Tuning TaCu (C2/m) to a chosen mean nearest-neighbour distance by varying the biaxial strain in the (010) plane

The question here is at which biaxial strain in the (010) plane the mean nearest-neighbour distance of TaCu (C2/m) reaches 2.48 Å, within 0.01 Å. We answer it with MACE-MPA-0 calculations in MACE 0.3.16. Runs can be done at -1, 0, +1 and +2 %, but not at any setting in between or beyond.

At 0 %, the first result is 2.50 Å. Physics helps here: stretching a crystal usually moves its atoms apart. As the current value is too high, we move to -1 %. The result is 2.48 Å. This lies within the tolerance, and we stop here after two runs.